**Candidates from crystals that contain vanadium with a target mean nearest-neighbour distance**

Which of 11 crystals that contain vanadium has a mean nearest-neighbour distance of 2.1486 Å, within 0.0200 Å? The mean nearest-neighbour distance is calculated for one candidate at a time with PBE in Quantum ESPRESSO. Each candidate's mean atomic mass is available in advance, as listed here.

| candidate | mean atomic mass (u) |
|---|---|
| V2PC (P4/mmm) | 36.22 |
| VO2 (Imma) | 27.65 |
| Zr2V3C2N3 (I4mm) | 40.13 |
| V4GeS8 (F-43m) | 40.99 |
| LiV2O4 (P2_1/m) | 24.69 |
| VMo3P4 (Pmm2) | 57.84 |
| VAl3O6 (R3) | 22.79 |
| TiVWN3 (Amm2) | 54.11 |
| ScV2BrN2 (P-6m2) | 42.46 |
| NbVZnCdO7 (P1) | 39.42 |
| HfVMnOs (F-43m) | 118.65 |

Earlier results for crystals that contain vanadium show that those with a higher mean atomic mass mostly have a larger mean nearest-neighbour distance. This guides the choice.

The first candidate is V4GeS8, with a calculated mean nearest-neighbour distance of 2.2922 Å. Too high. The next choice is VO2, whose mean atomic mass is lower at 27.65 u. It yields 1.8023 Å. A linear estimate from the last two results gives a mean atomic mass of about 37.08 u. The closest remaining candidate is V2PC (36.22 u), which yields 2.2535 Å. The search ended without a match. The wanted crystal should have a mean atomic mass between 27.65 u and 36.22 u. None of the untried candidates lies in this interval. Closest: V2PC, with 2.2535 Å.